The task is to find which of 8 sheets that contain hydrogen has an ionisation energy of 5.9 eV, within 0.1 eV. The ionisation energy is calculated for one candidate at a time, with r2SCAN+D3(BJ) in GPAW 26.7.0.

For each candidate, the band gap is already known from previous calculations. The table collects these values.

```json
[
  {"candidate": "CaH2O2", "form": "2 layers", "band gap (eV)": 4.5},
  {"candidate": "MgCdH4O4", "form": "2 layers", "band gap (eV)": 3.1},
  {"candidate": "CdH2O2", "form": "2 layers", "band gap (eV)": 2.6},
  {"candidate": "AlHO2", "form": "single layer", "band gap (eV)": 5.1},
  {"candidate": "ZnCdH4O4", "form": "single layer", "band gap (eV)": 2.9},
  {"candidate": "SnH4N2F2", "form": "2 layers", "band gap (eV)": 4.1},
  {"candidate": "ScHO2", "form": "single layer", "band gap (eV)": 4.8},
  {"candidate": "SiH", "form": "single layer", "band gap (eV)": 2.4}
]
```

Among sheets that contain hydrogen, a larger band gap mostly goes with a higher ionisation energy. The search uses this to pick candidates.

The first run is for MgCdH4O4. It gives 4.3 eV. The target is higher than this. A larger band gap is needed. AlHO2, with 5.1 eV, yields 5.9 eV. The tolerance is met. The search ends after two runs.